Biaxial strain in the (001) plane as a control of the volume per atom in La3InN (Pm-3m)

For La3InN (Pm-3m), we seek the biaxial strain in the (001) plane giving a volume per atom of 27.18 Å³, with a tolerance of 0.06 Å³, from optB88-vdW calculations carried out in CP2K 2026.2. Calculations are available only at -3, -2, -1 and 0 %.

We begin at -2 %, which gives 26.80 Å³. The value so far is too low. Since stretching a crystal usually gives it more volume, the next run used 0 %, which gave 27.59 Å³. The linear estimate from the last two runs places the target near -1.0 %. We run at -1 %, the closest available setting, and obtain 27.19 Å³. This result lies within the tolerance, which ends the search after three runs.